Task: find the biaxial strain in the (001) plane at which ScNiSb (half-Heusler) has a band gap of 0.265 eV (tolerance 0.008 eV). Calculations are run with SCAN in GPAW 26.7.0. Prior to these calculations, all structures had been relaxed with PBEsol. Only the settings 0, +0.75, +1.5 and +2.25 % are available for calculation.

At 0 %, 0.375 eV is obtained. Since the first run, at the outermost setting, came out too high, the search is confined to the settings on one side of it. The next run, at +0.75 %, gave 0.320 eV. By a straight line through the two latest results, the target lies at about +1.50 %. The run at +1.5 %, nearest to it, gives 0.267 eV. This is within the tolerance, and the search ends.

The runs are summarised in the following table, in order of execution.

| strain (%) | band gap (eV) |
|---|---|
| 0 | 0.375 |
| 0.75 | 0.320 |
| 1.5 | 0.267 |